We want the pressure at which HfMoN2 (P-6m2) has a minimum optical phonon frequency of 139.5 cm⁻¹, within 0.6 cm⁻¹. To find it, runs are made with MACE-MPA-0 in MACE 0.3.16. Only the settings 0, 3, 6, 9 and 12 GPa are available for calculation.

We begin at 3 GPa, which gives 142.0 cm⁻¹.

This is above the target. With only one result, the direction is not yet known, so a second run at 6 GPa is needed. It yields 144.7 cm⁻¹.

A linear estimate from the last two runs puts the target at roughly 0.2 GPa. We therefore run at 0 GPa, the closest available setting, and obtain 139.4 cm⁻¹.

The result falls within the tolerance, so no further runs are needed. In all, three runs were made.

Below, the runs just described are listed in the order in which they took place.

| pressure (GPa) | min. optical phonon at Γ (cm⁻¹) |
|---|---|
| 3 | 142.0 |
| 6 | 144.7 |
| 0 | 139.4 |